Among 9 crystals that contain lithium, which reaches a maximum zone-centre phonon frequency without LO shift of 673 cm⁻¹ to within 20 cm⁻¹? Calculations with MACE at the MACE-MPA-0 level, one crystal at a time, decide it.

From earlier calculations, the candidates have the following volumes per atom:

```
candidate          volume per atom (Å³)
Li2AlRhO4 (P-3m1)                11.272
Li6HS2I (C2)                     18.395
LiAuTe (Fddd)                    26.805
Li8SnPbO8 (Amm2)                 11.281
Na3LiAl4O8 (C2)                  12.573
CaLi6Cl8 (Fm-3m)                 19.452
LiHf2BiO6 (Fm-3m)                13.784
Li2ZnSiSe2S2 (C2)                21.171
Li2GaInS4 (I-4)                  22.001
```

For crystals that contain lithium, earlier results mostly pair a larger volume per atom with a lower maximum zone-centre phonon frequency without LO shift, and this guides the search.

First up is LiAuTe: 291 cm⁻¹. Since the value is too low, we pick Li6HS2I with its smaller volume per atom (18.395 Å³) and obtain 938 cm⁻¹. A linear estimate from the last two results points to a volume per atom near 21.840 Å³, so we take Li2GaInS4 (22.001 Å³), the nearest remaining, and get 369 cm⁻¹. By a straight line through the last two results, the target lies at a volume per atom of about 20.074 Å³. The closest remaining crystal, CaLi6Cl8 (19.452 Å³), gives 369 cm⁻¹. After four runs, the search stops without a find. Going by the results and the search rule, the volume per atom should be between 18.395 Å³ and 19.452 Å³, and none of the remaining candidates has a value in that range. The closest was Li6HS2I, with 938 cm⁻¹.